## Finding the pressure at which Ni3PtGe4 (P4/mmm) has a desired mean nearest-neighbour distance

To establish the pressure at which the mean nearest-neighbour distance of Ni3PtGe4 (P4/mmm) equaled 2.52 Å to within 0.01 Å, a series of PBEsol calculations was run in VASP 6.6.1. Only the settings 0, 5, 10 and 15 GPa were available for the calculations.

The first run, at 5 GPa, gave 2.54 Å.

It is known that pressure usually brings the atoms closer together. As the current value was too high, 10 GPa was tried next and yielded 2.52 Å. The result was accordingly accepted as matching the target of 2.52 Å, and the search was stopped.